### Search over biaxial strain in the (11-20) plane for a prescribed density of Ga3AsPN (P3m1)

To identify the biaxial strain in the (11-20) plane giving a density of 4.95 g/cm³ (tolerance 0.01 g/cm³) for Ga3AsPN (P3m1), we performed PBE calculations in VASP at several settings. Runs are available at -2.4, -1.2, 0, +1.2 and +2.4 % and at no other settings.

A calculation at −2.4 % gives a value of 5.03 g/cm³.

The current value is too high. As stretching a crystal usually lowers its density, the appropriate next setting is −1.2 %, and this yields 4.95 g/cm³. This meets the target within the tolerance, and the search is therefore complete.